Finding the biaxial strain in the (001) plane that gives K2NaCl3 (I4/mmm) a chosen effective hole mass

For K2NaCl3 (I4/mmm), what biaxial strain in the (001) plane gives an effective hole mass of 1.75 mₑ within 0.01 mₑ? Calculations with vdW-DF-cx, done in SIESTA, will tell us. The available settings are -3, -2, -1 and 0 %. Any answer therefore has to be one of these values.

The first run, at 0 %, gives 1.91 mₑ.

We started at the edge of the range of settings. That result was too high, which left only the settings on one side as candidates. Of these, −1 % came next, with a result of 1.83 mₑ.

From a linear estimate based on the last two runs, about −2.0 % should reach the target. The closest setting available is −2 %, giving 1.75 mₑ.

This meets the target within the tolerance, and the search stops here. All together, three runs were made.